The question to be answered is which of 15 crystals of space group I-4m2 has a maximum zone-centre phonon frequency without LO shift of 679 cm⁻¹, within 20 cm⁻¹. The maximum zone-centre phonon frequency without LO shift is calculated for one candidate at a time with PBE in VASP 6.6.1. The table below lists the bulk modulus of the candidates, taken from earlier calculations.

```
candidate,bulk modulus (GPa)
Mg2HgTe2Se,37
AlGa4Sb5,45
CdHg4Te5,34
SiGe,75
Mg5Se3S2,49
MgCd2Te3,35
GaIn2SbAs2,46
Cd3Hg2Te4Se,36
Be2HgTe2Se,52
Si2Ge3Sn,62
MgZn2SeS2,61
Si4SnC5,191
ZnHg4Te5,36
ZrGeO4,166
GaIn2P3,64
```

Earlier results for crystals of space group I-4m2 show a tendency for a higher bulk modulus to go with a higher maximum zone-centre phonon frequency without LO shift, and this tendency guides the search.

1. The first candidate chosen is Mg5Se3S2. Its maximum zone-centre phonon frequency without LO shift is calculated as 370 cm⁻¹.
2. The value lies below the target. A candidate with a higher bulk modulus is therefore needed, and ZrGeO4, with 166 GPa, is calculated, giving 691 cm⁻¹.

This crystal is therefore the one sought, and the search is ended.